Task: among 12 crystals that contain germanium, find one with a longitudinal speed of sound of 5.8 km/s ± 0.1 km/s. Each candidate is calculated separately with MACE-MPA-0 in MACE 0.3.16.

For all candidates, the mean atomic mass is known in advance:

```
candidate,structure,mean atomic mass (u)
Co5Ru2Si2Ge2,P3m1,63.48
Si18GeSn,Cm,34.84
Mg2NbGeO6,R3,31.01
Al2Ga2GeSb2Te,C2,79.64
ZrSi2GeO8,Pm,29.00
Si3GeC2S2O2,P1,27.70
Ni5PtSi4Ge2,Pm,62.18
Si5GeSn2,Cm,56.31
NiIrGe2,Pmc2_1,99.04
HfSiGeSnO8,Cmmm,43.83
ZnGeSnO4,Pmma,45.82
Zn4SiGeO8,I-4,35.02
```

Earlier results for crystals that contain germanium show that those with a higher mean atomic mass mostly have a lower longitudinal speed of sound. This guides the choice of candidates.

1. First run: ZrSi2GeO8, giving 9.1 km/s.
2. The value exceeds the target, so the next candidate has a higher mean atomic mass. Al2Ga2GeSb2Te, at 79.64 u, gives 4.2 km/s.
3. From the last two results, a linear estimate puts the target near a mean atomic mass of 63.10 u. The next candidate is therefore Co5Ru2Si2Ge2, with 63.48 u. It gives 5.6 km/s.
4. Linear estimate: mean atomic mass ≈ 61.17 u. Closest remaining candidate: Ni5PtSi4Ge2, at 62.18 u. Result: 5.4 km/s.
5. Ni5PtSi4Ge2 gives a result further from the target than its mean atomic mass would suggest. The mean atomic mass is not all that counts, and the search goes on. Since that is too low, Si5GeSn2, with a lower mean atomic mass of 56.31 u, is next. Result: 5.2 km/s.
6. The result for Si5GeSn2 moved away from the target, against the rule of thumb, so the mean atomic mass is not all that matters. Since that is too low, ZnGeSnO4, with a lower mean atomic mass of 45.82 u, is next. Result: 5.8 km/s.

That is the crystal sought. Search complete after six runs.